Out of 13 crystals that contain sodium, I looked for one with a minimum direct gap of 3.3 eV, within 0.1 eV. Each candidate was calculated in turn using PBEsol in SIESTA. The formation energy of each candidate is already known from earlier calculations and is listed in the table below.

| candidate | formation energy (eV/atom) |
|---|---|
| NaH2N (I-4) | -0.510 |
| Na2PtS2 (Immm) | -0.962 |
| Na2CdSnS4 (I-42m) | -0.836 |
| Na2CdSnTe4 (I-42m) | -0.509 |
| NaZr2BiO6 (Pmm2) | -2.758 |
| NaYTeSe (R3m) | -1.573 |
| NaCu3S2 (C2/m) | -0.457 |
| NaAuBr2 (R-3m) | -0.819 |
| NaLi2LaSb2 (P-3m1) | -0.853 |
| NaTlH2O2 (Pm) | -1.102 |
| NaLaSn2O6 (P4/mmm) | -2.213 |
| NaLi2CuS2 (P-6m2) | -0.802 |
| Na2Se3 (Cmc2_1) | -0.690 |

For crystals that contain sodium, earlier results suggest that a higher formation energy usually goes with a smaller minimum direct gap. This trend helped to decide which candidate to try next.

First, NaLi2LaSb2 was calculated, and the result is 0.8 eV. The value is below the target, so the next candidate has a lower formation energy. This is NaZr2BiO6 (-2.758 eV/atom), which gives 3.3 eV. The result is within the tolerance of the target, which means this is the crystal being looked for. The search took two runs.